Which share of In replaced by Al brings the lattice parameter c of YSc4In3N8 (Pm) to 10.39 Å, give or take 0.02 Å? Runs with SevenNet-l3i5 in SevenNet settle it. The available runs cover 0, 33.3, 66.7 and 100 % and nothing in between.

The search opens at 33.3 %, where the result is 10.71 Å. That is too high, and a single run does not show which way to go, so a second run follows at 100 %. It gives 10.38 Å. This lies close enough to the target to end the search.